## The elastic constant C33 of crystals that contain barium: looking for a match

The task is to find, among 12 crystals that contain barium, one whose elastic constant C33 equals 186 GPa to within 10 GPa. Candidates are calculated one after another with MACE-MPA-0+D3(BJ), using MACE 0.3.16. The table below lists the candidates together with their volume per atom, as obtained in earlier calculations.

```
candidate      structure  volume per atom (Å³)
BaYbPCl              R3m                29.419
Ba2SrTi3O9          P3m1                12.748
BaSrPt2O6          P-6m2                14.974
BaTiO3               R3m                13.109
BaGeCO              P3m1                17.832
Ba6Na2TaBiO12        R-3                17.141
BaYbPI               R3m                33.228
BaSr2Ti3O9         P-3m1                12.310
Ba2HfTiO6         P4/mmm                13.734
Ba2TaGaN4           P4mm                16.339
BaSrZrSnO6        P4/mmm                14.445
BaLi2Ta2O7        I4/mmm                12.305
```

Earlier results for crystals that contain barium show that those with a larger volume per atom mostly have a lower elastic constant C33, and this guides the choice among the candidates. The search starts with BaSrZrSnO6, which gives 292 GPa. Too high, then. Moving to a larger volume per atom leads to BaGeCO (17.832 Å³), for which the calculation returns 117 GPa. A linear estimate from the last two results gives a volume per atom of about 16.497 Å³. Ba2TaGaN4 is nearest among those left. Its volume per atom is 16.339 Å³, and it gives 163 GPa. Linear estimation gives a volume per atom of about 15.592 Å³ for the target. Among the candidates left, BaSrPt2O6 lies nearest at 14.974 Å³, and its result is 188 GPa. This is the crystal the search was meant to find, and it took four runs to reach it.